In this exercise we look among 9 crystals of space group Imm2 for one with a density of states near the Fermi level of 1.05 states/eV per atom, within 0.04 states/eV per atom. The density of states near the Fermi level is calculated for one candidate at a time with PW91 in FLEUR. Before these calculations, all structures were relaxed with a different method, PBEsol. The following table shows the known mean atomic mass of all candidates.

```
candidate	mean atomic mass (u)
Nb2PbS	106.3
ZrHf2Ti2N5	61.4
PtIr3	192.9
SrLaBi	145.2
Si3GeC2	30.2
PtRu3	124.6
Nb2SnS	84.1
CoNiCu	60.4
GePb3C2	119.7
```

Among crystals of space group Imm2, earlier results show that the density of states near the Fermi level is mostly higher when the mean atomic mass is higher, which gives us a sensible order in which to test the candidates.

1. We start with PtIr3, whose density of states near the Fermi level comes out as 1.40 states/eV per atom.
2. Too high. A crystal with a lower mean atomic mass should bring us closer, so we try SrLaBi with 145.2 u, which gives 1.13 states/eV per atom.
3. From the last two results, a linear estimate gives a mean atomic mass of roughly 131.1 u. Among the candidates left, PtRu3 is nearest with 124.6 u. The result is 1.07 states/eV per atom.

The search among the crystals is complete, since this one meets the target of 1.05 states/eV per atom.